**Screening crystals that contain potassium by effective hole mass**

The question: which of 8 crystals that contain potassium has an effective hole mass of 0.35 mₑ, within 0.05 mₑ? The effective hole mass is calculated with PBE in SIESTA 5.4.2, for one candidate at a time. The geometries come from an earlier relaxation with PBEsol. Earlier calculations give the minimum direct gap of each candidate. They are listed below.

| candidate | minimum direct gap (eV) |
|---|---|
| KSc2AgTe4 (P2/m) | 0.43 |
| K5Br2Cl3 (Immm) | 4.87 |
| KSc2AgS4 (P2/m) | 1.32 |
| K2ScTlBr6 (Fm-3m) | 2.76 |
| CsKScAgCl6 (P4/nmm) | 3.21 |
| KSc2AgSe4 (P2/m) | 1.03 |
| KHf2BiO6 (I-42m) | 2.42 |
| KLaHf2O6 (I-42m) | 4.09 |

In crystals that contain potassium, minimum direct gap and effective hole mass mostly move together. Those with a larger minimum direct gap tend to have a larger effective hole mass. We choose with this in mind. We begin with KHf2BiO6. It gives 1.50 mₑ. This is above the target. Next comes KSc2AgSe4, whose minimum direct gap is smaller: 1.03 eV. It gives 0.35 mₑ. That is the crystal we wanted. It took two runs.